### A search of crystals that contain zirconium for a given formation energy

Among 12 crystals that contain zirconium, one with a formation energy of -0.9261 eV/atom, within 0.0700 eV/atom, is sought. Calculations use revPBE in Quantum ESPRESSO, one candidate per run.

The table lists the mean nearest-neighbour distance of every candidate, taken from earlier calculations.

| candidate | structure | mean nearest-neighbour distance (Å) |
|---|---|---|
| ZrHfC2 | P4/mmm | 2.35 |
| Zr3Al | Cu3Au type | 3.11 |
| ZrN | rock salt | 2.30 |
| Zr3Si | Cu3Au type | 3.06 |
| Zr6SiSnB | P-6 | 2.73 |
| ZrPtRuSi2 | I-4m2 | 2.50 |
| ZrRu | CsCl type | 2.84 |
| Zr3Hf | Cu3Au type | 3.21 |
| ZrO | rock salt | 2.31 |
| ZrNiRuSi2 | I-4m2 | 2.46 |
| ZrO2 | P4_2/nmc | 2.08 |
| ZrC | rock salt | 2.36 |

For crystals that contain zirconium, earlier results link a larger mean nearest-neighbour distance to a higher formation energy in most cases. This trend guides which candidate comes next.

1. The search starts with ZrO: formation energy is -2.1020 eV/atom.
2. Zr6SiSnB follows, chosen for its larger mean nearest-neighbour distance of 2.73 Å. Result: -0.5342 eV/atom.
3. The last two results, joined by a straight line, point to a mean nearest-neighbour distance of about 2.63 Å. Next is ZrPtRuSi2 (2.50 Å): -0.8466 eV/atom.
4. Estimating linearly, the target corresponds to a mean nearest-neighbour distance of about 2.44 Å. ZrNiRuSi2, at 2.46 Å, is run next and gives -0.7677 eV/atom.
5. ZrNiRuSi2 shifted the value the wrong way. Mean nearest-neighbour distance does not account for everything here. ZrC follows, chosen for its smaller mean nearest-neighbour distance of 2.36 Å. Result: -0.9155 eV/atom.

That meets the target within the tolerance. This crystal is the one sought, and the search ends here.